Which biaxial strain in the (001) plane gives ZnCdO2 (P-4m2) the wanted minimum direct gap

For ZnCdO2 (P-4m2), we vary the biaxial strain in the (001) plane and calculate the minimum direct gap with r2SCAN+D3(BJ) in VASP until it meets 0.329 eV, within 0.006 eV. All calculations use structures relaxed beforehand with PBEsol. We can run calculations only at -2.4, -1.2, 0, +1.2 and +2.4 %.

At 0 %, the first calculation yields 0.360 eV.

This is too high, and one run does not show which way to move, so the second run goes to -2.4 %. It gives 0.306 eV.

The last two runs, joined by a straight line, point to roughly -1.4 %. At -1.2 %, the nearest available setting, the result is 0.333 eV.

With the result inside the tolerance around the target of 0.329 eV, the search finishes after three runs.